# The pressure required for a chosen lattice parameter a in SnO2 (rutile)

In this exercise, the pressure is varied until the lattice parameter a of SnO2 (rutile) equals 4.717 Å within 0.003 Å. The values are calculated with LDA using ABINIT 10.8.3. The search is restricted to the settings at which runs can be performed, namely 0, 1.5, 3 and 6 GPa.

At 0 GPa, the initial run gives 4.725 Å.

Because pressure usually shortens the lattice parameters, a result that is too high tells us on which side of the current setting to look. The next run uses 3 GPa and yields 4.697 Å.

A straight line through the last two runs reaches the target at about 0.9 GPa. The nearest available setting is 1.5 GPa, which gives 4.711 Å.

The search ends without a suitable setting. The results for 0 GPa and 1.5 GPa, which are adjacent settings, lie on either side of 4.717 Å, yet neither is within the tolerance. Of the two, 1.5 GPa comes closest, giving 4.711 Å. Interpolating linearly between them, one would reach the target at about 0.9 GPa.